# Candidates among crystals of space group Pna2_1 for a required lattice parameter b

A lattice parameter b of 6.5796 Å, to within 0.0700 Å, is sought among 8 crystals of space group Pna2_1. One candidate at a time is calculated with SevenNet-l3i5+D3(BJ) in SevenNet 0.13.0.

For each candidate, the mean atomic mass is available in advance, as shown below.

```
candidate  mean atomic mass (u)
LiGaSe2                      59
AlAgO2                       42
LiInSe2                      70
MgSiN2                       20
ZnGeN2                       42
SiO2                         20
LiAlSe2                      48
MgGeN2                       31
```

Among crystals of space group Pna2_1, those with a higher mean atomic mass have mostly been found to have a larger lattice parameter b as well. The choice is guided accordingly.

Starting with LiInSe2, the result is 8.3846 Å. The value exceeds the target. Next, MgGeN2 is chosen for its lower mean atomic mass (31 u), and 6.6171 Å is obtained. The crystal looked for is thus identified, its result matching the target of 6.5796 Å.